The aim is to find the strain along [010] under uniaxial stress at which the maximum zone-centre phonon frequency without LO shift of OsP2 (Pnnm) reaches 528.0 cm⁻¹, within 0.9 cm⁻¹. This is determined from PBE calculations in the unnamed code. Results can be obtained for -0.8, 0, +0.8 and +1.6 %, and for no setting in between or beyond.

The first run, at +1.6 %, gives 509.5 cm⁻¹. Starting from an extreme setting gave a value that is too low. That leaves settings on one side only, and the next run, with 0 %, gives 521.9 cm⁻¹.

From a straight line through the two latest points, the target lies at about -0.79 %. At -0.8 %, the nearest setting, the result is 528.2 cm⁻¹. This is within the tolerance, and the search ends here.